Search among crystals of space group P6_3/mmc for a target density

This entry searches 10 crystals of space group P6_3/mmc for a density of 5.24 g/cm³ within 0.30 g/cm³. Each candidate is calculated in turn with revPBE+D3(BJ) in VASP.

For every candidate the mean atomic mass is available beforehand:

```
candidate  mean atomic mass (u)
MoS2                       53.4
MoSe2                      84.6
Si                         28.1
GaSe                       74.3
MoTe2                     117.0
BN                         12.4
WS2                        82.7
Mg                         24.3
Co                         58.9
Re                        186.2
```

Within crystals of space group P6_3/mmc, earlier data link a higher mean atomic mass with a higher density in most cases. This guides the choice, and the rule is not applied beyond crystals of space group P6_3/mmc.

A first calculation for MoTe2 yields 8.40 g/cm³.

The next candidate, MoSe2, has a lower mean atomic mass of 84.6 u and gives 7.41 g/cm³.

Drawing a straight line through the last two results gives a mean atomic mass near 13.6 u. BN, with 12.4 u, is the closest left and gives 2.42 g/cm³.

The last two results, joined by a straight line, point to a mean atomic mass of about 53.2 u. Of the remaining crystals, MoS2 (53.4 u) is nearest, with 5.36 g/cm³.

This crystal is the one sought, and the search ends after four runs.